Target: a minimum direct gap of 3.19 eV, within 0.10 eV, among 12 crystals of three elements. Each candidate is calculated in turn using PW91 in PySCF 2.15.1. The crystal structures had been relaxed beforehand with PBE. The table gives the known mean atomic mass for every candidate.

| candidate | structure | mean atomic mass (u) |
|---|---|---|
| SnPbO3 | cubic perovskite | 74.8 |
| SrHfO3 | cubic perovskite | 62.8 |
| Al2InAs3 | P3m1 | 65.6 |
| Cs4SnS4 | P-43m | 86.5 |
| Sr3CaSe4 | Cmmm | 77.4 |
| Al2InSb3 | P3m1 | 89.0 |
| SnSiO4 | Cmmm | 35.1 |
| Si4SnC5 | P3m1 | 29.1 |
| Pb4SeS3 | R-3m | 125.5 |
| CaPbTe2 | P4/mmm | 125.6 |
| ZrGeO4 | Cmmm | 38.0 |
| ScAlN2 | P3m1 | 25.0 |

Earlier results suggest that, within crystals of three elements, the minimum direct gap is mostly smaller where the mean atomic mass is higher. This informs the next choice.

1. The search starts with CaPbTe2, which gives 1.06 eV.
2. The result falls short, so a lower mean atomic mass is tried: Al2InAs3, at 65.6 u, gives 0.66 eV.
3. The rule of thumb fails for Al2InAs3, whose result lies further from the target. The mean atomic mass is not the only factor. The search goes on. As the value is below the target, ScAlN2 is chosen next for its lower mean atomic mass of 25.0 u. It yields 3.18 eV.

The result is close enough to the target, and the search among crystals stops here.